**Shortest interatomic distance of NaI (rock salt) as a function of isotropic strain**

This search uses PBEsol in the unnamed code to find out at which isotropic strain the shortest interatomic distance of NaI (rock salt) comes to 3.184 Å, within 0.006 Å. For this, the options are -2.5, -0.5, 0 and +1 %, with nothing outside that list.

Run one is at 0 % and comes out at 3.201 Å. The current value is too high. It is known that stretching the lattice lengthens the bonds, so -2.5 % is the sensible next setting. It gives 3.121 Å. By a linear estimate from the last two points, the target sits at about -0.53 %. The run at -0.5 %, the closest available, gives 3.185 Å. That falls within tolerance, which finishes the search in three runs.

Here are all the runs from above, in the order they were carried out.

| strain (%) | shortest distance (Å) |
|---|---|
| 0 | 3.201 |
| -2.5 | 3.121 |
| -0.5 | 3.185 |